# Screening crystals of space group P-42_1c for a target band gap

Task: find which of 13 crystals of space group P-42_1c has a band gap of 0.894 eV, within 0.100 eV. The band gap is calculated for one candidate at a time, with PBEsol in VASP.

The table lists the formation energy for each candidate, from earlier calculations.

\begin{tabular}{lr}
\hline
candidate & formation energy (eV/atom) \\
\hline
Pd4S & -0.230 \\
In4S & -0.068 \\
Na3PSe4 & -0.740 \\
In2O3 & -1.469 \\
Pd4Se & -0.169 \\
Na3AsSe4 & -0.676 \\
Na3PS4 & -0.907 \\
Bi2O3 & -1.268 \\
Y2O3 & -3.453 \\
Na3AsS4 & -0.773 \\
In4Te & 0.001 \\
Ga4Te & 0.062 \\
Sc2O3 & -3.451 \\
\hline
\end{tabular}

For crystals of space group P-42_1c, earlier results show a trend: those with a higher formation energy mostly have a smaller band gap. The search uses this.

1. We start with Ga4Te. Result: 0.000 eV.
2. The result is below target. We move to a lower formation energy and pick Na3AsSe4 (-0.676 eV/atom). Result: 0.376 eV.
3. Linear estimate from the last two results: formation energy near -1.693 eV/atom. Closest remaining candidate: In2O3, at -1.469 eV/atom. Result: 0.849 eV.

The target was 0.894 eV. This crystal meets it, so the search stops.